### Tuning the density of states near the Fermi level of Mn3Co3Pt2 (P4mm) by strain along [110] under uniaxial stress

The question is which strain along [110] under uniaxial stress brings the density of states near the Fermi level of Mn3Co3Pt2 (P4mm) to 1.22 states/eV per atom, within 0.01 states/eV per atom. It is answered with LDA in SIESTA. Structure relaxation was done with PBE prior to the calculations listed here. Values are available at -2.4, -1.2, 0, +1.2 and +2.4 %. Other settings have no entries.

The search begins at 0 %, with a result of 1.18 states/eV per atom. This is below the target, and the direction is not yet known. The next run is at +2.4 % and gives 1.16 states/eV per atom. This moved away from the target. So we go the other way, to -1.2 %. The result is 1.22 states/eV per atom. The target is met within the tolerance. The search ends after three runs.